This memo reports a search for the pressure at which Zn2CdSnO4 (Imm2) has a volume per atom of 14.3 Å³, to within 0.1 Å³. All runs use MACE-MPA-0+D3(BJ) in MACE 0.3.16. Runs are available only at 0, 2.5, 5 and 7.5 GPa.

The first run, at 0 GPa, gives 15.1 Å³.

Current result: too high. It is known that pressure lowers the volume per atom. That points to 5 GPa, which gives 13.8 Å³.

From the last two points, a linear estimate places the target at about 3.1 GPa. The run at 2.5 GPa, the closest setting, returns 14.3 Å³.

This lies within tolerance of the target of 14.3 Å³, and the search ends after three runs.